We look for the share of S replaced by O at which VWMo2S8 (Cm) has a formation energy of -1.5440 eV/atom (to within 0.0500 eV/atom), using PBE+D3(BJ) in the unnamed plane-wave code. Runs can be performed at 0, 25, 62.5, 87.5 and 100 %, but not at any intermediate setting.

Our first run is at 0 % and gives -0.9946 eV/atom. A value that is too high at an end setting leaves only one direction open. Moving that way, we try 25 % next and find -1.1906 eV/atom.

A linear estimate from the last two results points to about 70 %, so we run at 62.5 % and obtain -1.5309 eV/atom. The run at 62.5 % gives -1.5309 eV/atom and meets the target, so the search ends after three runs.